Finding the biaxial strain in the (001) plane that gives Mo4Te7Se (Pm) the mean nearest-neighbour distance we want

We want the biaxial strain in the (001) plane at which the mean nearest-neighbour distance of Mo4Te7Se (Pm) reaches 2.6940 Å, within 0.0010 Å, and we find it with rev-vdW-DF2 calculations in VASP. We can only run calculations at -1.5, 0, +1.5 and +3 %, so those are the settings we have to work with.

Running first at +3 %, we get 2.7055 Å.

Right now we are too high. Here the physics helps: stretching a crystal usually moves its atoms apart. That points us to +1.5 %, which gives 2.6946 Å.

That is within the tolerance, so we stop here after two runs.